# Which of the crystals that contain aluminium has the wanted mean nearest-neighbour distance

Our goal is a crystal with a mean nearest-neighbour distance of 2.672 Å, allowing 0.020 Å either way. There are 13 crystals that contain aluminium to choose from, and each calculation, done with MACE-MPA-0 in MACE, covers one of them.

We already know the mean atomic mass of every candidate, as listed below.

```
candidate	mean atomic mass (u)
AlGa4SbAs4 (Cm)	73
KAlH4 (I-4m2)	12
AlGaSe3 (Cc)	67
CeAlNi4 (Cmmm)	67
Cs2Al2SO3 (R-3m)	50
Al2FeCo3 (P-3m1)	48
NaAl2Ag3B2S8 (C2)	42
Al4Ni3Pt (R3)	60
NaAlHg2As2 (Ibam)	100
Al6Ni (R-3m)	32
AlInSbAs (P-4m2)	85
Al2BAs3 (P3m1)	48
GaAlAs2 (Ima2)	62
```

To choose the next candidate, we use a trend from earlier results for crystals that contain aluminium: where the mean atomic mass is higher, the mean nearest-neighbour distance is mostly larger too. The first candidate is NaAl2Ag3B2S8. Its mean nearest-neighbour distance comes out as 2.154 Å. Being below the target, the result points to a higher mean atomic mass. For AlInSbAs (mean atomic mass 85 u), the calculation gave 2.625 Å. Since the result is too low, NaAlHg2As2 comes next. Its mean atomic mass of 100 u is higher. The calculation gives 2.688 Å. That matches the target of 2.672 Å, so the search ends with this crystal.